We want to find, among 11 crystals of space group Pmm2 that contain carbon, one with a mean nearest-neighbour distance of 2.200 Å, give or take 0.020 Å. I calculate the mean nearest-neighbour distance with PBEsol in GPAW 26.7.0 for one candidate after the other.

The mean atomic mass of each candidate is already known and is listed below.

```
candidate   mean atomic mass (u)
GeSiC2                        31
MoSnPbC                      108
Si3SnC4                       31
HfSiC2                        58
Si5C3                         22
TaSiC2                        58
MoGeSnC                       75
Ti2SiC                        34
TaMoSnC                      102
ZrSiSnC                       63
Hf3Ge2SnC2                   103
```

Earlier results for crystals of space group Pmm2 that contain carbon show that those with a higher mean atomic mass mostly have a larger mean nearest-neighbour distance, so I used that to guide the choice.

Starting with MoGeSnC, the result was 2.160 Å. The result lies below the target. The next candidate was TaMoSnC, with a higher mean atomic mass of 102 u, and it gave 2.195 Å. That matches the target of 2.200 Å within the tolerance, so this is the crystal I was looking for. It took two runs to find it.